The aim is a crystal among 9 crystals of the Cu3Au type whose maximum lasting d-shell moment is 2.262 μB, within 0.006 μB. The maximum lasting d-shell moment is obtained with PBEsol+DMFT in w2dynamics 1.1.5 on the bands of Quantum ESPRESSO 7.5 for one candidate after another. Before these calculations, all structures had been relaxed with r2SCAN. DMFT describes the paramagnet at 600 K.

The table lists the maximum instantaneous d-shell moment of each candidate from earlier calculations.

| candidate | max. instantaneous moment of a d shell (μB) |
|---|---|
| AlPd3 | 0.7 |
| Ni3Sn | 1.0 |
| Ni3Ge | 1.0 |
| Ni3Pb | 1.0 |
| Ti3Ga | 1.7 |
| Ni3Si | 1.0 |
| VRu3 | 1.8 |
| PtRu3 | 1.6 |
| Fe3Pt | 2.6 |

Among crystals of the Cu3Au type, a larger maximum instantaneous d-shell moment has mostly gone with a larger maximum lasting d-shell moment in earlier results. The search uses this to pick the next candidate.

1. First, AlPd3 is calculated: 0.041 μB.
2. The result falls short of the target. Fe3Pt, whose maximum instantaneous d-shell moment is larger at 2.6 μB, follows and gives 2.264 μB.

This is the crystal that was looked for, and the search ends.